Task: find the biaxial strain in the (0001) plane at which the volume per atom of MgGeN2 (R-3m) reaches 9.940 Å³, within 0.040 Å³. Each trial is a PBEsol calculation in SIESTA. For this exercise, the available settings are limited to -1.5, 0, +1.5 and +3 %.

A first calculation at 0 % yields 9.707 Å³. So far the result is too low, and it is known that stretching a crystal usually gives it more volume. The search therefore continues with +1.5 % and obtains 9.966 Å³.

With 9.966 Å³ at +1.5 %, the search is finished after two runs. If one interpolates between the runs, 9.940 Å³ itself falls at about +1.35 %.